Question: at what strain along [100] under uniaxial stress is the uniaxial stress of V2MoO8 (Cmm2) equal to 1.477 GPa, within 0.300 GPa? Method: PET-MAD-S 1.6 calculations with UPET. The choice is limited to -1.5, -0.75, +0.75 and +1.5 %, the only settings at which runs can be made.

A first run at +1.5 % gives 2.743 GPa.
The value is too high. Since more stretching needs more tensile stress, the next setting to try is +0.75 %, which gives 1.341 GPa.
This is within the tolerance, so the search stops here.
An interpolation between the runs puts exactly 1.477 GPa at about +0.823 %.